**A crystal with a chosen elastic constant C33 among crystals that contain aluminium**

To identify which of 14 crystals that contain aluminium has an elastic constant C33 of 79 GPa within 4 GPa, we calculate the candidates one at a time with PBE+D4 in CP2K.

The table below lists the volume per atom of each candidate from earlier calculations.

```
candidate  structure  volume per atom (Å³)
Al2InAs3        P3m1                  24.7
Al4BiSb3       P-4m2                  30.0
AlP         wurtzite                  20.3
Al2AsP           R3m                  21.5
Al2SbP         P-4m2                  24.4
Al2SeS         P-6m2                  22.8
Al2GaAs3        P3m1                  22.9
AlGa2As2P      I-4m2                  22.0
AlBBiAs         P3m1                  21.9
Al2SbAs         P3m1                  26.0
Al2SbAs        P-4m2                  25.9
Al3AsP2        I-4m2                  21.1
Al3SbAs2       I-4m2                  24.8
AlIn2Sb2P       P3m1                  29.9
```

We rely on earlier results for crystals that contain aluminium, in which a larger volume per atom mostly accompanies a lower elastic constant C33, to select among the candidates.

Starting with AlBBiAs, we find an elastic constant C33 of 183 GPa.

This is too high, so we turn to a crystal with a larger volume per atom: Al4BiSb3, with 30.0 Å³, gives 77 GPa.

The result identifies this crystal as the one sought.